# The density of Zn5CdSeS5 (P3m1) as a function of biaxial strain in the (11-20) plane

We want to find the biaxial strain in the (11-20) plane at which Zn5CdSeS5 (P3m1) has a density of 4.427 g/cm³, to within 0.009 g/cm³. The calculations use PBE+D3 in SIESTA 5.4.2. Keep in mind that the runs are limited to -2, -1, 0, +1 and +2 %.

Starting at 0 %, we obtain 4.513 g/cm³. So far the result is too high. We know that stretching a crystal usually lowers its density. That points us to +2 %, and this run gives 4.423 g/cm³. This lands close enough to 4.427 g/cm³, and we stop.